The aim is to find the biaxial strain in the (001) plane at which the maximum zone-centre phonon frequency without LO shift of PbO (P4/nmm) reaches 448.0 cm⁻¹, within 0.7 cm⁻¹. This is determined with LDA calculations in SIESTA. Runs are available at -1.5, -1, -0.5 and 0 % and at no intermediate or further settings.

The first run, at 0 %, gives 425.8 cm⁻¹.

The first run used a setting at one end of the available range, and the result was too low. Only settings on one side are therefore left, and -0.5 % was run next. It gave 435.6 cm⁻¹.

The straight line through the two most recent results crosses the target at about -1.13 %. At -1 %, the nearest setting available, the result is 445.9 cm⁻¹.

The last step went in the right direction but not far enough, so the next run is at -1.5 %. It gives 447.6 cm⁻¹.

This meets the target within the tolerance. The search stops here, with four runs made in total.